For Li2O (antifluorite), we search for the biaxial strain in the (001) plane that gives a volume per atom of 8.318 Å³ within 0.040 Å³. The runs use PBE in VASP. Calculations are available only at 0, +1.2, +2.4 and +3.6 %.

At 0 %, the result is 8.253 Å³.

Because stretching a crystal usually gives it more volume, a result that is too low points to +1.2 %. That setting gives 8.433 Å³.

Between the neighbouring settings 0 % and +1.2 %, the result passes through the target of 8.318 Å³. Neither setting is within the tolerance. The nearest result is 8.253 Å³ at 0 %. By linear interpolation, the target would be reached at about +0.4 %.